This section searches 10 crystals that contain silicon for one whose density is 4.54 g/cm³, within 0.20 g/cm³. Each candidate is calculated separately with PBE in the unnamed plane-wave code.

The candidates and their known mean atomic mass are listed below.

<table>
<tr><th>candidate</th><th>structure</th><th>mean atomic mass (u)</th></tr>
<tr><td>Ni3Si</td><td>Im-3m</td><td>51.04</td></tr>
<tr><td>TlSi2</td><td>fluorite</td><td>86.85</td></tr>
<tr><td>Al2SiO</td><td>P6/mmm</td><td>24.51</td></tr>
<tr><td>BeHg2Si3</td><td>P6/mmm</td><td>82.41</td></tr>
<tr><td>SiB2</td><td>C2/m</td><td>16.57</td></tr>
<tr><td>NiSi</td><td>rock salt</td><td>43.39</td></tr>
<tr><td>Zn2SiN</td><td>P6/mmm</td><td>43.21</td></tr>
<tr><td>TiSi5</td><td>P-6m2</td><td>31.38</td></tr>
<tr><td>Co2Si</td><td>P4/nmm</td><td>48.65</td></tr>
<tr><td>Si5Ge</td><td>P6/mmm</td><td>35.51</td></tr>
</table>

Previous results for crystals that contain silicon show mean atomic mass and density rising together in most cases, those with a higher mean atomic mass having a higher density. This was used to direct the search.

For the first candidate, Al2SiO, the density comes out as 2.43 g/cm³. The result lies below the target, so Ni3Si, whose mean atomic mass is higher at 51.04 u, is calculated next. It yields 6.66 g/cm³. A linear estimate based on the two most recent results suggests a mean atomic mass near 37.74 u. Calculated next is Si5Ge, the nearest remaining at 35.51 u, giving 3.78 g/cm³. By a straight line through the last two points, the target corresponds to a mean atomic mass of about 39.61 u. Zn2SiN, with 43.21 u, is the closest of the remaining crystals and gives 4.55 g/cm³. Its value lies within the tolerance, and it is thus the crystal sought.